# Selecting from films that contain palladium by electron affinity

The electron affinity is to be 2.9 eV, within 0.1 eV, for one of 8 films that contain palladium. Candidates are calculated singly with r2SCAN, using the unnamed plane-wave code.

Earlier calculations give the mean nearest-neighbour distance of each candidate, listed below.

```
candidate	crystal structure	film	mean nearest-neighbour distance (Å)
Ba2PdO3(100)	Immm	3.9 Å	2.1978
Li2PdO2(010)	Immm	5.7 Å	1.9227
TiPdSi2(010)	Pmc2_1	4.8 Å	2.4259
ScPdSb(110)	half-Heusler	4.4 Å	2.5829
PdSe2(001)	Pa-3	6.3 Å	2.4667
PdAsSe(110)	P2_13	4.3 Å	2.4040
CaPdBN(100)	P4/nmm	9.3 Å	1.8269
ThPdSn(110)	half-Heusler	9.5 Å	2.8063
```

In earlier results for films that contain palladium, the mean nearest-neighbour distance and electron affinity mostly rise together, a larger mean nearest-neighbour distance going with a larger electron affinity. This shapes the choice.

First, PdAsSe(110): 4.9 eV.

The value is too high. Moving to a smaller mean nearest-neighbour distance, Li2PdO2(010) (1.9227 Å) gives 2.9 eV.

This crystal therefore meets the requirement, which ends the search.